# Matching a prescribed density within crystals of space group Pmmm

This section identifies which of 10 crystals of space group Pmmm has a density of 4.25 g/cm³, within 0.50 g/cm³. The density is calculated for one candidate at a time with r2SCAN+SOC in the unnamed code. The candidates and their previously known mean atomic mass are as follows.

```
candidate   mean atomic mass (u)
BaSrHfSnO6                    62
In3Ru2Pb                     126
PtIrWMo                      167
Ta3MoC4                       86
Al5Ru                         39
HfTa3C4                       96
Nb3AgPtW3                    142
IrRuWMo                      143
AlIrWMo                      125
KAgPdBr4                      82
```

Among crystals of space group Pmmm, a higher mean atomic mass has in earlier results mostly gone together with a higher density, and the selection follows this relation. Calculated first, BaSrHfSnO6 has a density of 7.34 g/cm³. The value lies above the target. The search therefore moves to Al5Ru, with a lower mean atomic mass of 39 u, and obtains 4.39 g/cm³. This crystal thus meets the target of 4.25 g/cm³ within the tolerance and ends the search after two runs.